Screening sheets that contain mercury for a chosen minimum direct gap

Which of 8 sheets that contain mercury has a minimum direct gap of 1.220 eV, within 0.100 eV? I calculated the minimum direct gap with PBE+D3(BJ) in VASP 6.6.1, one candidate at a time. The following table shows, for every candidate, the mean nearest-neighbour distance known from earlier calculations.

```
candidate          form  mean nearest-neighbour distance (Å)
HgSnTeSe   single layer                                2.785
Hg3AsSe4I      2 layers                                2.579
HgSbS3     single layer                                2.387
HgPbTeSe   single layer                                2.811
Hg6Si2O7       2 layers                                1.842
MgHgI4     single layer                                2.775
Hg3B2O6    single layer                                1.554
Cd2HgCl6       2 layers                                2.662
```

I relied on a trend seen in earlier results for sheets that contain mercury: where the mean nearest-neighbour distance is larger, the minimum direct gap mostly falls.

1. A first run for Hg6Si2O7 gives 1.759 eV.
2. The result lies above the target, so the next candidate was HgSbS3, with a larger mean nearest-neighbour distance of 2.387 Å. Its result is 1.309 eV.

So this is the crystal that the search was meant to find, reached after two runs.